The task is to find which of 11 crystals of space group Pm-3m has an entropy at 298 K of 42.0 J/(K·mol of atoms), within 1.0 J/(K·mol of atoms). The entropy at 298 K is calculated for one candidate at a time with PET-OMAD-S in UPET. Already known for every candidate is the mean atomic mass, listed here:

```
candidate,mean atomic mass (u)
LuTi3H8,27.2
Sr4TeSe3,89.4
MgNi3C,42.5
Ba4TeSe3,114.2
SrB6,21.8
YPb3S4,104.8
YSc3S4,44.0
Ca4TeSe3,65.6
Zr4C3N,51.9
Sc3PbB,70.6
La4PSe3,102.9
```

Among crystals of space group Pm-3m, a higher mean atomic mass mostly goes with a higher entropy at 298 K, according to earlier results. This guides the choice of candidates. The first run, for Zr4C3N, yields an entropy at 298 K of 17.2 J/(K·mol of atoms). With the value too low, Ba4TeSe3 follows, with a higher mean atomic mass of 114.2 u. It yields 48.3 J/(K·mol of atoms). Linear estimate from the last two results: a mean atomic mass of about 101.6 u. Nearest candidate left: La4PSe3, with 102.9 u, giving 40.1 J/(K·mol of atoms). Drawing a straight line through the last two results places the target near a mean atomic mass of 105.5 u. Next is YPb3S4 (104.8 u), which gives 41.9 J/(K·mol of atoms). This crystal meets the target of 42.0 J/(K·mol of atoms), found after four runs.